Among 10 films with (110) faces, we seek one with a surface energy of 0.328 J/m² within 0.080 J/m². The calculations use PBEsol as implemented in VASP 6.6.1, one candidate at a time.

The table gives the mean nearest-neighbour distance of the candidates, taken from earlier calculations.

```
candidate      crystal structure    film  mean nearest-neighbour distance (Å)
TiAlCo2(110)              P4/mmm   8.3 Å                               2.4232
SnSe(110)              rock salt  14.9 Å                               2.8646
Al4Ni3(110)                 C2/m  10.8 Å                               2.3602
FeCo2Pt3(110)             P4/mmm   3.8 Å                               2.4759
GdN(110)               rock salt   5.2 Å                               2.3728
CaCdAu2(110)             Heusler   4.9 Å                               2.8687
AlCoCu(110)         half-Heusler   3.9 Å                               2.3592
AgI(110)               rock salt  10.6 Å                               2.9006
BAs(110)             zinc blende  11.8 Å                               2.0422
InAs(110)            zinc blende   4.4 Å                               2.5871
```

Among films with (110) faces, those with a larger mean nearest-neighbour distance mostly have a lower surface energy, according to earlier results. The search uses this trend.

We start with BAs(110), which gives 1.696 J/m².

The value lies above the target, so we move to a larger mean nearest-neighbour distance. FeCo2Pt3(110) has 2.4759 Å and gives 2.482 J/m².

The result for FeCo2Pt3(110) moved away from the target, against the rule of thumb. The mean nearest-neighbour distance is therefore not the only factor. The search continues. Since the value is above the target, we try AgI(110), with a larger mean nearest-neighbour distance of 2.9006 Å. This gives 0.304 J/m².

This crystal is therefore the one sought, and the search ends.